There are 9 films that contain thallium to choose from. The aim is an ionisation energy of 5.294 eV, within 0.030 eV. Candidates are calculated one after the other with HSE06@PBE in GPAW. The crystal structures had been relaxed beforehand with a different method, PBE. Earlier calculations give the band gap of each candidate. The table lists them.

| candidate | crystal structure | film | band gap (eV) |
|---|---|---|---|
| GaTlTeSe(100) | P4/mbm | 8.5 Å | 1.19 |
| TlBiS2(11-20) | R-3m | 8.3 Å | 2.19 |
| Tl2SnCl6(111) | Fm-3m | 5.9 Å | 3.91 |
| CsTlI2(10-10) | P-3m1 | 9.0 Å | 3.73 |
| TlAgTe(010) | Pnma | 4.9 Å | 1.10 |
| CsTlICl(110) | P4mm | 3.5 Å | 3.63 |
| TlAgSe(010) | Pnma | 7.0 Å | 1.73 |
| AlGaTlP3(010) | Imm2 | 4.0 Å | 2.08 |
| CsTlBrCl(110) | P4mm | 10.3 Å | 3.96 |

Earlier results for films that contain thallium show a pattern. Those with a larger band gap mostly have a higher ionisation energy. This guides our choice among them.

1. The first crystal tried is CsTlBrCl(110). The result is 5.816 eV.
2. Since the result is too high, the next candidate has a smaller band gap. It is CsTlICl(110), whose band gap is 3.63 eV. The calculation gives 5.457 eV.
3. The result is too high. The search moves to a smaller band gap. The next candidate is TlBiS2(11-20), at 2.19 eV. It yields 5.284 eV.

At 5.284 eV, TlBiS2(11-20) meets the target. This took three runs.